Which of these 10 crystals that contain boron has a minimum direct gap of 3.389 eV, within 0.100 eV? To find out, we calculate the minimum direct gap candidate by candidate, with r2SCAN+D4 in VASP 6.6.1. Before these calculations, the structures were relaxed with a different method, PBE+D3(BJ).

Each candidate comes with a known mean atomic mass, listed here.

| candidate | mean atomic mass (u) |
|---|---|
| AlB5N6 (P-62m) | 14 |
| InB7N8 (Imm2) | 19 |
| BSbN2 (R3) | 40 |
| AlBN2 (R3) | 16 |
| AlB3As4 (Imm2) | 45 |
| AlB7N8 (Imm2) | 13 |
| AlB3P4 (Imm2) | 23 |
| AlB3N4 (Pmm2) | 14 |
| Al2GaBN4 (P-6m2) | 24 |
| AlB5N6 (P-6m2) | 14 |

The choice is guided by what earlier results show for crystals that contain boron. Within this group, a higher mean atomic mass mostly comes with a smaller minimum direct gap.

The calculation for InB7N8 comes first and gives 0.617 eV. This is too low, so we turn to a crystal with a lower mean atomic mass: AlB7N8, whose mean atomic mass is 13 u. It gives 3.406 eV. This crystal is the one we were looking for, so the search ends here.